For ZnSiP2 (I-42d), we search for the share of P replaced by As that brings the bulk modulus to 75.56 GPa, within 0.90 GPa. Each run uses PBEsol in GPAW. The available runs use 0, 25, 50, 75 and 100 %, and nothing lies in between.

At 0 %, the first calculation yields 92.81 GPa. The search starts at the end of the available range, but the value there is too high. As a result, every remaining candidate lies on one side, and 25 % comes next. It yields 88.25 GPa. From a straight line through the last two points, the target lies at about 95 %. The nearest setting, 100 %, gives 75.70 GPa. The result falls within the tolerance, which completes the search.